Which of 8 point defects in crystals that contain mercury has a maximum gap near the Fermi level of 0.214 eV, within 0.040 eV? We answer this by calculating the maximum gap near the Fermi level with PBE in Quantum ESPRESSO, one candidate after the other.

Earlier calculations give the distance to the site's neighbours of each candidate, listed in the table below.

```
candidate	crystal structure	defect	mean distance to neighbours (Å)
Na2HgO2	I4/mmm	Cd-doped, cell of 25 atoms	2.3595
CsHgF3	cubic perovskite	La-doped, cell of 35 atoms	2.3165
HgCdSe2	P-4m2	Sb-doped, +0.5% biaxial strain in the (001) plane, cell of 32 atoms	2.8086
MgHgF4	Cmmm	O-doped, −0.8% biaxial strain in the (100) plane, cell of 24 atoms	2.0845
ZnCdHgS3	P3m1	Mn-doped, +2% biaxial strain in the (0001) plane, cell of 24 atoms	2.4792
ZnHg2Te3	C2	In-doped, cell of 24 atoms	2.9011
Al2HgS4	spinel	6.25% Co	2.3194
MgHgSe2	R3m	7.14% As	2.5831
```

To choose the next candidate, the workflow relies on earlier results for point defects in crystals that contain mercury: in these, a larger distance to the site's neighbours mostly comes with a smaller maximum gap near the Fermi level.

1. Our first calculation, for Sb-doped HgCdSe2, gives a maximum gap near the Fermi level of 0.421 eV.
2. The result is above the target. We move to a crystal with a larger distance to the site's neighbours, In-doped ZnHg2Te3 at 2.9011 Å, and obtain 0.228 eV.

This is the crystal the search was looking for.